We look for the crystal among 12 crystals that contain niobium whose density is 4.294 g/cm³, within 0.100 g/cm³, and calculate the density of one candidate at a time with r2SCAN in VASP 6.6.1.

We already know the mean atomic mass of every candidate and list it below.

```
candidate,structure,mean atomic mass (u)
KBaZrNbO6,F-43m,45.7
Nb4C3N,P-6m2,52.7
LaNb2AlO8,Cm,40.0
LuScTaNbO8,P2,51.8
ZrTiNbN3,Imm2,45.7
HfTiNb2Si4,R3m,65.6
NbAl,Cmmm,59.9
Ca2NbAlO6,Fm-3m,29.6
LaNbO4,P-4m2,49.3
NbGa2W5,P-4m2,143.9
ZrNbO4,R-3m,41.4
Zr2NbAlO8,I-4,35.9
```

Earlier results indicate that, within crystals that contain niobium, the density is mostly higher where the mean atomic mass is higher. This trend guides the selection. The first candidate is NbAl, and its density is 5.918 g/cm³. That is too high, so the next candidate has a lower mean atomic mass: ZrNbO4, at 41.4 u. It gives 6.456 g/cm³. Contrary to the rule of thumb, ZrNbO4 takes the result further from the target. The mean atomic mass evidently does not decide everything, and we continue. To bring the result down, the next candidate is Ca2NbAlO6, whose mean atomic mass of 29.6 u is lower. It gives 4.360 g/cm³. The search ends with Ca2NbAlO6, whose value of 4.360 g/cm³ meets the target after three runs.